This record addresses the following question: at which pressure does the mean nearest-neighbour distance of AlAg (Cmmm) reach 2.7189 Å, within 0.0030 Å? The answer is determined by calculations with r2SCAN in GPAW. The search is restricted to the computed settings, namely 0, 2.5, 5 and 10 GPa.

At 10 GPa, the initial calculation yields 2.6529 Å. As pressure usually brings the atoms closer together, and the value obtained so far was too low, the search continued with 5 GPa. The result was 2.6823 Å. A linear estimate from the last two results places the target near -1.2 GPa. The closest setting, 0 GPa, gives 2.7184 Å. This is within the tolerance, and the search ends here.

The runs described above are listed in the table below in the order in which they were carried out.

```
pressure (GPa)	mean nearest-neighbour distance (Å)
10	2.6529
5	2.6823
0	2.7184
```